We want a crystal among 8 crystals of 5 elements whose effective hole mass is 0.56 mₑ to within 0.05 mₑ. Each candidate is calculated separately with PW91 in SIESTA. The geometries come from a prior relaxation with PBEsol.

From earlier calculations, the candidates have the following band gaps:

```
candidate       structure  band gap (eV)
Cs4Li2GaInCl12     I4/mmm          0.806
PdPt3Te2Se2S4          P1          0.909
RbLiTaNbO6            R3m          2.461
Na4Zn4SiSe2C         I4mm          0.886
Lu2TaNbSi4O16       P-4m2          2.777
CsLiTaNbO6            R3m          2.666
Al4GaInSb2As4          Cm          0.848
Na3AgSb4Se7S           Cm          0.316
```

Among crystals of 5 elements, a larger band gap has mostly gone with a larger effective hole mass in earlier results, and the search uses this.

Na4Zn4SiSe2C is calculated first and gives 1.41 mₑ. The value is too high. Moving to a smaller band gap, we take Na3AgSb4Se7S, whose band gap is 0.316 eV, and obtain 0.54 mₑ. This meets the target: Na3AgSb4Se7S gives 0.54 mₑ, found after two runs.